The task is to find the strain along [0001] under uniaxial stress at which ZnCdSeS (P3m1) has a maximum zone-centre phonon frequency without LO shift of 269.1 cm⁻¹, within 0.8 cm⁻¹. Calculations with LDA in CP2K provide the answer. Only the settings 0, +1.2, +2.4 and +3.6 % are available for runs.

A first calculation at +1.2 % gives 279.3 cm⁻¹. The value is above the target. A single run gives no direction, so you try +3.6 % next and get 268.9 cm⁻¹. With this result the search is complete. The interpolated setting for exactly 269.1 cm⁻¹ is about +3.55 %.